Tuning the in-plane stress of Li3Fe3PdO8 (R-3m) by biaxial strain in the (0001) plane

At which biaxial strain in the (0001) plane does the in-plane stress of Li3Fe3PdO8 (R-3m) equal −4.508 GPa, within 0.500 GPa? PBEsol calculations in Quantum ESPRESSO are used to answer this. Runs are available at -1.6, -0.8, +0.8 and +1.6 % and at no intermediate or further settings.

Starting at −0.8 %, the calculated value is −2.256 GPa. It is known that more stretching needs more tensile stress. With the current value too high, this points to −1.6 % as the next setting. The run gave −4.592 GPa. This meets the target within the tolerance. The search stops here, with two runs made in total. The interpolated setting that gives exactly −4.508 GPa is about −1.571 %.